Density of TiTaNb2N4 (P4/mmm) as a function of pressure

For TiTaNb2N4 (P4/mmm), we searched for the pressure at which the density equals 9.43 g/cm³ to within 0.01 g/cm³, using PBE as implemented in CP2K 2026.2. The setting can take only the values 0, 1.5, 3, 4.5 and 6 GPa, and no other values were available for the calculations.

The search begins at 0 GPa, with a result of 9.26 g/cm³. Our value is too low. We know that pressure raises the density, so the next setting to try is 3 GPa, and it yields 9.35 g/cm³. A straight line through the last two runs reaches the target at about 5.7 GPa. The nearest available setting is 6 GPa, which gives 9.43 g/cm³. The result falls within the tolerance, which completes the search after three runs.